At which biaxial strain in the (10-10) plane does the minimum direct gap of Y2ScInN4 (R-3m) reach 1.44 eV, give or take 0.01 eV? Calculations with PBE in FLEUR MaX-R8.1 can answer that. The choice is limited to the settings that can actually be calculated, namely 0, +1, +2 and +3 %.

At 0 %, the first calculation comes out at 1.52 eV. The opening run sat at one end of the range of settings, and its value was too high. With only one direction left to explore, we move to +2 %, which produces 1.44 eV. That is within the tolerance, so the search ends here after two runs.